Finding the pressure that gives W3MoSe8 (P-6m2) the wanted lattice parameter c

Here the target is a lattice parameter c of 23.79 Å for W3MoSe8 (P-6m2), within 0.05 Å, and the quantity we vary is the pressure. Calculations are done with GFN1-xTB in tblite. Keep in mind that calculations are available only at 0, 2, 4 and 8 GPa, so the answer has to be one of these settings.

At 0 GPa, the first calculation yields 24.22 Å. So far the result is too high. Recall that pressure usually shortens the lattice parameters. Following that, we try 2 GPa next and obtain 23.78 Å. That is close enough to the target of 23.79 Å, and the search ends after two runs.